**A search among crystals that contain mercury for a prescribed band gap**

This study searches 15 crystals that contain mercury for a band gap of 0.891 eV within 0.040 eV. Each candidate is evaluated in turn with mBJ as implemented in VASP. The geometries used here were obtained from earlier relaxations with PBE.

The candidates and their known values of the mean atomic mass are given in the following table.

```
candidate,mean atomic mass (u)
Cd5HgTeSe2S3 (Pm),95.4
Zn2HgO3 (Cm),63.2
Mg2Hg3SeS4 (R3m),85.8
Hg2B2O5 (P-1),55.9
LiCuHgI4 (P222),111.2
Hg3SeS2 (P3m1),124.1
ZnCdHgSe3 (P3m1),102.5
Cd2Hg2TeSeS2 (Pm),112.1
MgHgSe2 (R3m),95.7
K2TiHgTe4 (I-42m),104.6
Zn3HgSe4 (P3m1),89.1
CuAgHgI4 (P222),125.7
MgHgTeSe (Pmm2),107.9
Mg2Hg2Te3Se (Pmm2),113.9
CdHgTeSe (Pmm2),129.9
```

In the case of crystals that contain mercury, earlier work shows that a higher mean atomic mass is largely associated with a smaller band gap, and the search is steered accordingly. We begin with MgHgTeSe, for which the band gap is 1.156 eV. With the value too high, a higher mean atomic mass is sought, and Mg2Hg2Te3Se (113.9 u) is selected. It returns 1.185 eV. The result for Mg2Hg2Te3Se moved away from the target, contrary to the rule of thumb, indicating that the mean atomic mass alone does not determine the outcome. The search therefore continues. With the value too high, a higher mean atomic mass is sought, and CuAgHgI4 (125.7 u) is selected. It returns 0.897 eV. This crystal therefore meets the criterion of 0.891 eV, and the search concludes after three runs.